At which strain along [100] under uniaxial stress does the uniaxial stress of YAlGa2N4 (Pm) come to -2.031 GPa, within 0.300 GPa? Calculations with PBEsol, performed in VASP, are used to answer this. Only the following settings can be evaluated: -1.6, -0.8, +0.8 and +1.6 %.

A first calculation at +0.8 % yields 1.426 GPa.

At this stage the result is too high. It is known that more stretching needs more tensile stress. The search therefore moves to -0.8 %, where the value is -1.396 GPa.

The last step went in the right direction but not far enough. The next run, at -1.6 %, gives -2.769 GPa.

Although the results for -1.6 % and -0.8 % enclose the target of -2.031 GPa, neither lies within the tolerance, and no setting between them is available. The closest result is -1.396 GPa, obtained with -0.8 %. A linear estimate puts the required setting at about -1.17 %.